To find a surface energy of 1.7 J/m² within 0.1 J/m² among 9 films that contain gadolinium, the candidates are calculated one by one with SevenNet-0 in SevenNet 0.13.0. Earlier calculations provide the mean nearest-neighbour distance for all candidates. These values are collected below.

| candidate | crystal structure | film | mean nearest-neighbour distance (Å) |
|---|---|---|---|
| GdYN2(110) | P4/mmm | 7.3 Å | 2.427 |
| GdB12(001) | Fm-3m | 11.2 Å | 1.754 |
| KGdS2(11-20) | R-3m | 4.0 Å | 2.751 |
| Gd2SeO2(10-11) | P-3m1 | 12.0 Å | 2.376 |
| GdGaO3(001) | C2/m | 17.3 Å | 1.967 |
| GdN(001) | rock salt | 4.9 Å | 2.327 |
| NaGdSeS(11-20) | R3m | 4.1 Å | 2.667 |
| Gd2O3(0001) | P-3m1 | 17.5 Å | 2.326 |
| GdPd2P2(100) | I4/mmm | 4.1 Å | 2.459 |

Among films that contain gadolinium, a larger mean nearest-neighbour distance mostly goes with a smaller value of surface energy, according to earlier results. The search makes use of this.

The calculation for NaGdSeS(11-20), taken first, yields 0.6 J/m².

This result is too low, so the next candidate has a smaller mean nearest-neighbour distance: GdGaO3(001), with 1.967 Å. It gives 1.6 J/m².

This crystal fulfils the condition, which concludes the search.